The question is at which biaxial strain in the (110) plane the strain normal to the plane of Ba2NbFeO6 (P4/mmm) reaches -0.5 %, within 0.1 %. I answered it with PBEsol calculations in VASP. The calculations can only be done at -1.6, -0.8, +0.8 and +1.6 %. Any answer has to come from that set.

Starting at -0.8 %, the result is 0.5 %. The current value is too high, and a crystal that is stretched in a plane usually gets thinner across it. That makes +1.6 % the sensible next step. It gave -0.9 %.

The linear estimate from the last two runs is about +0.91 %. I used the nearest available setting, +0.8 %, and got -0.5 %. This one is inside the tolerance, which ends the search.